# Screening crystals of space group Cm for a target effective electron mass

Among 11 crystals of space group Cm, a crystal is sought whose effective electron mass lies within 0.01 mₑ of 0.05 mₑ. The effective electron mass is obtained candidate by candidate from WC calculations in SIESTA. The structures used here were relaxed beforehand with r2SCAN. For each candidate, the band gap has been determined in earlier calculations. These values are as follows.

```json
[
  {"candidate": "Ga3InN4", "band gap (eV)": 1.04},
  {"candidate": "YGa3N4", "band gap (eV)": 1.32},
  {"candidate": "Al2InB3As6", "band gap (eV)": 0.31},
  {"candidate": "Mg5Te3Se2", "band gap (eV)": 2.20},
  {"candidate": "Al2Ga3InAs6", "band gap (eV)": 0.52},
  {"candidate": "Al2Ga3InP6", "band gap (eV)": 1.30},
  {"candidate": "Al2Ga3InN6", "band gap (eV)": 1.70},
  {"candidate": "Ga3AlN4", "band gap (eV)": 2.47},
  {"candidate": "Y2AlGa3N6", "band gap (eV)": 1.65},
  {"candidate": "WSnO5", "band gap (eV)": 1.99},
  {"candidate": "Cd5Te3Se2", "band gap (eV)": 0.46}
]
```

Within crystals of space group Cm, earlier results suggest that the effective electron mass is mostly larger where the band gap is larger. The candidates are chosen with this in mind.

1. The first candidate is Al2Ga3InN6, whose effective electron mass comes out as 0.20 mₑ.
2. As the value is too high, the search moved to a smaller band gap, taking YGa3N4 (1.32 eV). The outcome was 0.16 mₑ.
3. Because the result is too high, a candidate with a smaller band gap followed, namely Ga3InN4 with 1.04 eV. The calculated value is 0.12 mₑ.
4. A linear estimate from the last two results suggests a band gap of roughly 0.55 eV. The closest remaining candidate is Al2Ga3InAs6, with 0.52 eV, whose calculation yielded 0.05 mₑ.

This crystal is therefore the one sought, and the search is concluded after four runs.